A sequence of runs with PBE+D3(BJ) in VASP 6.6.1 is carried out to identify the share of Se replaced by Te at which the lattice parameter c of HfSeS (P3m1) equals 6.0748 Å within 0.0200 Å. The settings considered here are restricted to 0, 33.3, 66.7 and 100 %.

At 66.7 %, a value of 6.1808 Å is obtained. The value is too high. To determine which way the setting should be changed, a further run is performed at 100 %, which gives 6.2412 Å.

A linear estimate from the last two runs places the target near 8 %. The closest setting available is 0 %, and it yields 5.9260 Å. A straight line through the last two runs reaches the target at about 47 %. The nearest available setting, 33.3 %, gives 6.0850 Å. The result is therefore sufficiently close to the target of 6.0748 Å, and no further runs were needed.